Which of 16 indium-doped crystals that contain carbon has a substitution energy of 2.98 eV, within 0.20 eV? To find out, the substitution energy was calculated for one candidate after another with r2SCAN in the unnamed code.

Earlier calculations give the distance to the site's neighbours for every candidate, as shown in the following table.

| candidate | crystal structure | defect | mean distance to neighbours (Å) |
|---|---|---|---|
| Si8GeC7 | Pm | In-doped, cell of 32 atoms | 2.190 |
| Y3Ti3Al2C2 | P4mm | In-doped, cell of 30 atoms | 3.190 |
| Ti3AlC | Pm-3m | In-doped, cell of 35 atoms | 3.002 |
| Ge3C | R3m | In-doped, cell of 48 atoms | 2.360 |
| Si7C | Pmm2 | In-doped, cell of 32 atoms | 2.541 |
| CuBC4N4 | P-43m | In-doped, cell of 40 atoms | 2.071 |
| Si3Ge3Sn2C2 | R3m | In-doped, cell of 30 atoms | 2.310 |
| Si5Ge5SnC | Pm | In-doped, cell of 24 atoms | 2.537 |
| SiGe6C | P3m1 | In-doped, cell of 32 atoms | 2.527 |
| VSiC2 | P3m1 | In-doped, cell of 32 atoms | 2.146 |
| TaW2C | R-3m | In-doped, cell of 28 atoms | 2.980 |
| Si2GeSnC2 | P3m1 | In-doped, cell of 36 atoms | 2.189 |
| Si4GeSnC4 | Cm | In-doped, cell of 30 atoms | 2.195 |
| TaSiC2 | P3m1 | In-doped, cell of 48 atoms | 2.171 |
| SiC | P6_3mc | In-doped, cell of 32 atoms | 2.119 |
| Si9GeC2 | Cm | In-doped, cell of 24 atoms | 2.175 |

For indium-doped crystals that contain carbon, earlier results suggest that a larger distance to the site's neighbours usually goes with a lower substitution energy. This trend helped to decide which candidate to try next. The first candidate is In-doped Si2GeSnC2, and its substitution energy comes out as 1.60 eV. As this is too low, a crystal with a smaller distance to the site's neighbours was needed, and In-doped SiC, at 2.119 Å, gives 4.50 eV. The last two results give a linear estimate of about 2.156 Å for the distance to the site's neighbours. Among those left, In-doped VSiC2 comes nearest at 2.146 Å, and its result is 2.99 eV. This lies close enough to the target of 2.98 eV, so the search ended with this crystal after three runs.